Among 10 crystals that contain molybdenum, one with a formation energy of −0.7950 eV/atom (tolerance 0.0300 eV/atom) is sought. Each candidate is calculated separately, rev-vdW-DF2 in CP2K. Already available for all candidates is the mean atomic mass:

| candidate | mean atomic mass (u) |
|---|---|
| ReMoS4 (P2_1/m) | 68.4 |
| Al2W3Mo3 (R32) | 111.7 |
| Mo2SeS3 (Pmc2_1) | 61.2 |
| Ta2WMoSe8 (Imm2) | 106.1 |
| ReMoTe4 (P2_1/m) | 132.1 |
| TaMoCN (Cm) | 75.7 |
| W2Mo2SeS7 (Cm) | 71.9 |
| TiNb2MoSe8 (Pmm2) | 80.1 |
| MoAs (I4_1md) | 85.4 |
| MoSnS4 (P-6m2) | 57.1 |

Among crystals that contain molybdenum, a higher mean atomic mass has mostly gone with a higher formation energy in earlier results. The search uses this to pick candidates. W2Mo2SeS7 is calculated first and gives −1.0158 eV/atom. Below target. Next is MoAs, with a higher mean atomic mass of 85.4 u: −0.0923 eV/atom. Linear estimate: target near mean atomic mass 75.1 u. TaMoCN, at 75.7 u, is closest among those left and gives −0.7985 eV/atom. This crystal meets the target within the tolerance. The search stops here.